At which share of In replaced by Ga does the formation energy of Sc2AlIn3N6 (C2/m) come to -1.1392 eV/atom, within 0.0200 eV/atom? This is answered with LDA in Quantum ESPRESSO. Values can be obtained at 0, 33.3, 66.7 and 100 %, but not in between.

The first setting is 100 %. It gives -1.1759 eV/atom.

Too low a result at the end of the range leaves only one direction open. The first run gave such a result. The next run therefore uses 66.7 %. It yields -1.0851 eV/atom.

The best available setting is 100 %, with -1.1759 eV/atom. It is not within the tolerance of the target, -1.1392 eV/atom. The target falls between the results of the neighbouring settings 66.7 % and 100 %. Interpolating linearly between them gives about 87 %.